Which of 13 crystals that contain gallium has a band gap of 1.22 eV, within 0.10 eV? The band gap is calculated with LAK in VASP 6.6.1, one candidate at a time. All structures were first relaxed with PBEsol. The calculations here used those structures. For all candidates, the mean atomic mass is known in advance. It is given below.

| candidate | structure | mean atomic mass (u) |
|---|---|---|
| Sc2AlGa2N5 | R-3m | 32.6 |
| GaIn | R-3m | 92.3 |
| Al4GaN5 | R-3m | 24.8 |
| AlGaInSb3 | P3m1 | 96.1 |
| Y6ScGaN8 | P2/m | 47.5 |
| Ga4Sb3As | R3m | 89.9 |
| Ga2SbP | I-42d | 73.0 |
| MnGaCo2 | Heusler | 60.6 |
| AlGaCdS4 | I-4 | 48.2 |
| Sc2GaIn3N6 | C2/m | 49.0 |
| GaInAsP | Pmm2 | 72.6 |
| AlGa2InO6 | R3 | 37.7 |
| Al4Ga2P5N | P3m1 | 34.7 |

Earlier work on crystals that contain gallium shows a trend. A higher mean atomic mass mostly comes with a smaller band gap. The next candidate is chosen with this in mind.

We start with GaIn. The calculated band gap is 0.00 eV. Too low. The next candidate should have a lower mean atomic mass. GaInAsP, at 72.6 u, gives 1.24 eV. This is the answer. GaInAsP reaches 1.24 eV and meets the target after two runs.